### Screening crystals that contain silicon for a target minimum direct gap

Which of these 11 crystals that contain silicon has a minimum direct gap of 1.19 eV, within 0.10 eV? We calculate the minimum direct gap one candidate at a time, using PBEsol in SIESTA. Structures were not relaxed in these runs. They had been relaxed earlier with PBE. The table lists the known mean atomic mass of each candidate.

```
candidate,structure,mean atomic mass (u)
Si7GeC8,P3m1,22.83
SiGeN2O,Cm,28.95
SiGeO4,P2_1/c,27.45
RuSi,zinc blende,64.58
MgSiP2,Pna2_1,28.58
Si2GeN4,Cc,26.40
Mg2SiGeO6,R3,24.53
RuSi,P2_13,64.58
ZnSiO3,R32,28.29
Si3Ge3N8,P-6,29.59
Si9SnC2,P3,32.96
```

For crystals that contain silicon, earlier results show a trend: those with a higher mean atomic mass mostly have a smaller minimum direct gap. The search uses this.

The first run is on ZnSiO3. It gives 3.50 eV.

Too high, so we look for a higher mean atomic mass. RuSi (P2_13) has 64.58 u. It gives 0.31 eV.

Too low. Next is a crystal with a lower mean atomic mass: Si9SnC2, at 32.96 u. It gives 1.07 eV.

Too low, so we look for a lower mean atomic mass. Si3Ge3N8 has 29.59 u. It gives 2.82 eV.

Summary after four runs: the wanted crystal should have a mean atomic mass from 29.59 u to 32.96 u. This estimate comes from the results and the search rule. No remaining candidate fits the interval. The best result was 1.07 eV, for Si9SnC2.